How we set the volume per atom of Ti (P6/mmm) by changing the biaxial strain in the (10-10) plane

We wanted to find the biaxial strain in the (10-10) plane at which Ti (P6/mmm) had a volume per atom of 18.07 Å³, give or take 0.03 Å³. For that we ran MEAM in LAMMPS. Only the settings 0, +1, +2 and +3 % are admissible for the calculations.

To begin with we ran at +1 %, and the result was 17.67 Å³. At this point the value was too low. We knew that stretching a crystal usually gives it more volume, so we moved to +2 %, which gave 17.87 Å³. We drew a straight line through the last two points, which hit the target near +3.0 %. We ran at +3 %, the closest setting we had, and got 18.08 Å³. This was close enough to 18.07 Å³, so no further runs were needed.